We want to find the strain along [010] under uniaxial stress at which W4Te3Se5 (Cm) has a band gap of 0.985 eV, give or take 0.009 eV. To find it, we run r2SCAN+D3(BJ) calculations in VASP. The available settings are limited to 0, +1.2, +2.4 and +3.6 %.

The first calculation is done at 0 %. It comes out at 1.006 eV. The first run already used a setting at one end of the range, and its result came out too high. That leaves only the settings on one side, so the next run uses +2.4 %, which gives 0.913 eV.

Since the runs at 0 % and +2.4 % bracket the target, the next run is at +1.2 %, in between. The result is 0.983 eV. This is close enough to the target, and no further runs are needed.